The task is to find the biaxial strain in the (001) plane at which Li6WSiTe8 (P-42m) has a volume per atom of 36.40 Å³, to within 0.09 Å³. Each run uses PBE in SIESTA 5.4.2. Runs can only be done at -1.6, -0.8, 0, +0.8 and +1.6 %. Nothing in between is available.

At 0 %, the first calculation yields 35.97 Å³.

So far the result is too low. It is known that stretching a crystal usually gives it more volume. This points to +0.8 % as the next setting, and it gives 36.46 Å³. That is close enough to the target of 36.40 Å³, so the search stops here after two runs.